# Finding the biaxial strain in the (001) plane that gives HfTiVN3 (I4mm) a chosen density

The goal here is to find the biaxial strain in the (001) plane at which HfTiVN3 (I4mm) has a density of 8.575 g/cm³, within 0.010 g/cm³. We answer this with MACE-MPA-0, using MACE. Keep in mind that the settings are fixed in advance. Only -1, -0.5, 0, +0.5 and +1 % can be used.

At +1 %, the first run gives a value of 8.522 g/cm³. We know that stretching a crystal usually lowers its density. With the current value too low, this points to 0 % as the next setting, which gives 8.626 g/cm³. The last two runs define a straight line, which crosses the target at about +0.49 %. At +0.5 %, the nearest available setting, the result is 8.574 g/cm³. This is within the tolerance, so the search ends after three runs.